The question was at which biaxial strain in the (001) plane the volume per atom of SnF4 (I4/mmm) reached 13.56 Å³, within 0.04 Å³. I answered it with calculations using rev-vdW-DF2 in VASP. I was limited to runs at -1.6, -0.8, 0, +0.8 and +1.6 %, so no intermediate settings were tried.

At 0 %, the first result was 13.36 Å³.

With the result too low, I used the fact that stretching a crystal usually gives it more volume to pick the side of the next step. +1.6 % gave 13.78 Å³.

A linear estimate from the previous two points gave about +0.76 %. I ran the nearest available setting, +0.8 %, which gave 13.57 Å³.

That was within the tolerance of the target, so the search stopped there.